We ask at which shear strain between [1-100] and [11-20] the band gap of Ba3SrNb2O9 (P-3m1) reaches 2.75 eV, within 0.01 eV. We answer this with PBE calculations in SIESTA 5.4.2. Calculations are available only at 0, +2.25, +4.5 and +6.75 %.

At 0 %, the first calculation yields 2.84 eV. Starting from the end of the range gives a value that exceeds the target. All remaining settings lie on one side. The next choice is +4.5 %, giving 2.80 eV. The last step went the right way but not far enough. We continue to +6.75 %. It gives 2.75 eV. With this result inside the tolerance, the search stops.